Here is how I looked for the biaxial strain in the (001) plane that brings the density of TaNbPtRu5 (Pmm2) to 14.19 g/cm³, within 0.02 g/cm³. All runs used PBEsol in SIESTA. Keep in mind that the calculations can only be done at -3, -2, -1 and 0 %.

The first run, at 0 %, gave 13.98 g/cm³. With the current value too low, and given that stretching a crystal usually lowers its density, the sensible next step was -1 %. It produced 14.12 g/cm³. The step was in the right direction but too short, so the next run was at -2 %, giving 14.24 g/cm³. Neither of the adjacent settings -2 % and -1 % gets within the tolerance, although 14.19 g/cm³ lies between what they give. The best of them is -2 %, with 14.24 g/cm³. By linear interpolation the target would be reached at about -1.6 %, which is not one of the available settings.